Tuning the mean nearest-neighbour distance of AlGa2As3 (Cm) by varying the strain along [100] under uniaxial stress

For AlGa2As3 (Cm), which strain along [100] under uniaxial stress gives a mean nearest-neighbour distance of 2.4876 Å, to within 0.0007 Å? Calculations with PBE, run in GPAW 26.7.0, will tell us. The runs are restricted to -1.5, -1, -0.5 and 0 %, and no other settings can be used.

Starting at 0 %, we obtain 2.4890 Å. The current value is too high, and stretching a crystal usually moves its atoms apart. This points towards -1 %, where the result is 2.4812 Å.

Since the target falls between the values obtained at -1 % and 0 %, we try -0.5 %, which lies between them, and obtain 2.4853 Å. The target of 2.4876 Å lies between the results for -0.5 % and 0 %, which are neighbouring settings, but neither result falls within the tolerance. The closer of the two is 0 %, with 2.4890 Å. A straight line between the two results would reach the target at about -0.19 %.